Which of 9 crystals of three elements reaches a formation energy of -0.58 eV/atom, within 0.06 eV/atom? To answer this, the formation energy is calculated with PBE+U in VASP, one candidate after another. As a starting point, the table below collects the volume per atom of each candidate, as obtained in earlier calculations.

```
candidate           volume per atom (Å³)
BaMn3O7 (Pmmn)                      15.3
Fe6HgO8 (Fm-3m)                     14.8
Eu3Cu3Sb4 (I-43d)                   24.8
Eu4MgTl (Fmmm)                      38.1
Gd6Cd4Ni13 (Im-3m)                  17.1
Eu2ErRh (Pnma)                      31.4
Ca2Ni9O13 (C2/m)                    10.1
Mn11NiO16 (P2)                      11.7
Ni2Te3O9 (P6_3/m)                   16.0
```

The choice of candidates is guided by earlier results for crystals of three elements, in which the formation energy is mostly higher where the volume per atom is larger. The first candidate is Eu4MgTl, and its formation energy is calculated to be -0.03 eV/atom. The result lies above the target, so the next candidate should have a smaller volume per atom. This is Eu2ErRh, whose volume per atom is 31.4 Å³, and it yields -0.33 eV/atom. A linear estimate based on the last two results suggests a volume per atom of about 25.8 Å³. Of the remaining crystals, Eu3Cu3Sb4 (24.8 Å³) lies nearest to this, and its result is -0.55 eV/atom. This is accordingly the crystal that the search set out to find.